# The formation energy of crystals of space group P1 and the search for a target value

In this section I try to find which of 13 crystals of space group P1 has a formation energy of -0.71 eV/atom to within 0.06 eV/atom, calculating the formation energy of one candidate after another with PBEsol in VASP 6.6.1.

For each of the candidates, the mean nearest-neighbour distance had already been calculated previously, and the values are listed below.

| candidate | mean nearest-neighbour distance (Å) |
|---|---|
| Sc2AlGa4InO12 | 1.88 |
| Hf3Si6Ge3N16 | 1.77 |
| Al2Ga4PN5 | 1.95 |
| MgZn5Hg2Te4S4 | 2.45 |
| MnIrB2P2 | 2.01 |
| ScGa2InN4 | 1.99 |
| Ga6Sb2AsP3 | 2.41 |
| Cs4H4SeS3O16 | 1.58 |
| Zn2CdHgS4 | 2.37 |
| ZnCd2HgS4 | 2.42 |
| Hg2GeSnAs3P | 2.46 |
| YAl2Ga2InN6 | 1.95 |
| In4Cu4Te3SeS4 | 2.39 |

The choice of candidates was guided by earlier results for crystals of space group P1, which show that those with a larger mean nearest-neighbour distance mostly have a higher formation energy as well. The search begins with Ga6Sb2AsP3, for which the calculation gives -0.26 eV/atom. The value is above the target, so the search moves to a candidate with a smaller mean nearest-neighbour distance. This is Zn2CdHgS4, whose mean nearest-neighbour distance is 2.37 Å, and it gives -0.59 eV/atom. Since the result is too high, I chose a crystal with a smaller mean nearest-neighbour distance next, namely MnIrB2P2 (2.01 Å), and it gives -0.13 eV/atom. The value for MnIrB2P2 moved away from the target instead of toward it, so the mean nearest-neighbour distance is not the whole story, and further candidates were tried. Because the last result is too high, Hf3Si6Ge3N16 was taken next, as its mean nearest-neighbour distance of 1.77 Å is smaller, and the calculation gives -1.00 eV/atom. A straight line through the last two results puts the target at a mean nearest-neighbour distance of about 1.85 Å. Of the remaining candidates, Sc2AlGa4InO12 comes closest with 1.88 Å, and it gives -2.43 eV/atom. Contrary to the rule of thumb, the result for Sc2AlGa4InO12 went away from the target, showing that the mean nearest-neighbour distance is not all that counts, and so the search carries on. Since the result is too low, I chose a crystal with a larger mean nearest-neighbour distance next, namely ScGa2InN4 (1.99 Å), and it gives -0.70 eV/atom. This is close enough to the target of -0.71 eV/atom, so this crystal is the one that was sought, found after six runs.